Goal: a maximum zone-centre phonon frequency without LO shift of 681 cm⁻¹ ± 2 cm⁻¹ for InBSbP (R3m), by varying the pressure. Calculations: PBEsol, VASP 6.6.1. The available settings are 0, 1.5, 3 and 6 GPa, and no others.

The run at 1.5 GPa comes out at 692 cm⁻¹.

Too high, but which way to go is not yet known. At 0 GPa: 681 cm⁻¹.

This lies within the tolerance. Done after two runs.